Sought: the biaxial strain in the (001) plane that gives PtIrSiGe (Pm) a mean nearest-neighbour distance of 2.417 Å ± 0.001 Å. Method: PET-OMAD-S. Program: UPET. Calculations are available only at -3, -1.5, 0, +1.5 and +3 %.

The search begins at +1.5 % with a result of 2.429 Å. It is known that stretching a crystal usually moves its atoms apart. As the value so far is too high, the search continued with 0 %. The result was 2.423 Å. A straight line through the last two results puts the target near −1.5 %. At −1.5 %, the nearest setting available, the value is 2.417 Å. This is within the tolerance of the target, and the search ends.